Calculations with PET-OMAD-S in UPET are used to find at which pressure the lattice parameter a of WSi2 (I4/mmm) comes to 3.15 Å, within 0.01 Å. The choice of setting is limited to 0, 2.5, 5 and 10 GPa.

First run: 0 GPa, giving 3.20 Å. The current result is too high. It is known that pressure usually shortens the lattice parameters. This points to 5 GPa, which gives 3.18 Å. A straight line through the last two runs reaches the target at about 12.5 GPa. The nearest available setting is 10 GPa. It gives 3.15 Å. This is within the tolerance, so the search ends.